Adjusting share of S replaced by Te to reach a target lattice parameter a for TaS2 (single layer)

At which share of S replaced by Te does the lattice parameter a of TaS2 (single layer) reach 3.590 Å, within 0.020 Å? I answer this with PBEsol calculations in GPAW. Only the following settings can be used for a run: 0, 25, 62.5, 75 and 100 %.

My first run is at 100 % and gives 3.631 Å.
Because the first run, at the end of the range, gave a value that was too high, I could only move in one direction. I chose 75 % and obtained 3.539 Å.
No setting meets the target. Settings 75 % and 100 % are neighbours, and 3.590 Å falls between their results, yet both miss by more than the tolerance. I report 100 % as the closest, at 3.631 Å, and note that linear interpolation puts the target near 89 %.